Finding the biaxial strain in the (110) plane that gives ZrHf3O8 (P-4m2) a target band gap

Target: a band gap of 4.19 eV for ZrHf3O8 (P-4m2), within 0.01 eV. The biaxial strain in the (110) plane is varied in PBEsol runs with VASP. Runs are possible only at -3, -2, -1 and 0 %.

At 0 %, the first run gives 4.33 eV. Because the first run already sits at the end of the available range and its result is too high, the search continues on the one remaining side with −2 %, which yields 4.18 eV. This is within tolerance of the target, so the search ends.